At which strain along [100] under uniaxial stress does the mean nearest-neighbour distance of Co3NiSi8 (Cmmm) reach 2.3186 Å, within 0.0006 Å? Calculations with PBE in CP2K should answer this. The available settings are -1, 0, +1 and +2 %, and no others.

The first run, at 0 %, gives 2.3140 Å.

We are too low at the moment. Since stretching a crystal usually moves its atoms apart, +1 % is the sensible next step. It comes out at 2.3187 Å. That matches 2.3186 Å within the tolerance, so no more runs are needed.